We run VASP with PBE at several values of the biaxial strain in the (0001) plane until the strain normal to the plane of Zr2Rh3Mo (R-3m) lies within 0.2 % of -2.3 %. The setup permits runs at -3, -1.5, +1.5 and +3 %. No intermediate or further settings enter the calculation.

The first run, at -3 %, gives 2.6 %.

So far the value is too high. We know that a crystal that is stretched in a plane usually gets thinner across it. The next run therefore uses -1.5 % and returns 1.2 %.

The value moves toward the target but falls short, so we go further, to +1.5 %, and obtain -1.1 %.

From a linear estimate through the last two points, the target lies at about +3.1 %. At the nearest setting, +3 %, we find -2.2 %.

That meets the tolerance, so no further run is needed.

The following table records each run in the sequence in which it takes place.

```
strain (%),normal strain (%)
-3,2.6
-1.5,1.2
1.5,-1.1
3,-2.2
```